The task is to find the biaxial strain in the (010) plane at which Ga6SbAs2P3 (Cm) has a density of 4.94 g/cm³, within 0.01 g/cm³, using PBEsol calculations in VASP 6.6.1. Not every setting is open to calculation. Runs can be carried out at -1, 0, +1 and +2 % only.

A first calculation is made at +1 %. It returns 4.80 g/cm³. It is well established that stretching a crystal usually lowers its density. Given that the current value is too low, 0 % is the natural next choice, and it yields 4.87 g/cm³. A straight line through the last two runs reaches the target at about −1.0 %. The nearest available setting is −1 %, which gives 4.94 g/cm³. This lands close enough to the target of 4.94 g/cm³, and the search stops there.